This memo reports a search among 10 crystals of space group P-3m1 for one with a minimum direct gap of 3.66 eV, to within 0.10 eV. Candidates are calculated one after another with PBEsol0 using PySCF 2.15.1. All geometries come from an earlier relaxation with PBEsol. For guidance, the table gives the already known mean atomic mass of every candidate.

```
candidate,mean atomic mass (u)
CaCd2As2,82.95
Al2GaN3,27.62
Pb3SeS2,127.45
CaZn2P2,46.56
CaCd2P2,65.37
Sc2AlN3,26.49
Sc2GaN3,33.61
CdPb2Se3,127.29
GaIn2N3,56.90
SiC2,17.37
```

Guided by earlier results for crystals of space group P-3m1, where a higher mean atomic mass mostly came with a smaller minimum direct gap, the search picks candidates accordingly.

Starting with CaZn2P2 gives a minimum direct gap of 2.39 eV. The value is below target. A lower mean atomic mass should help, so Sc2AlN3 (mean atomic mass 26.49 u) was run next and gives 3.69 eV. Target of 3.66 eV met. This crystal is the one the search was after.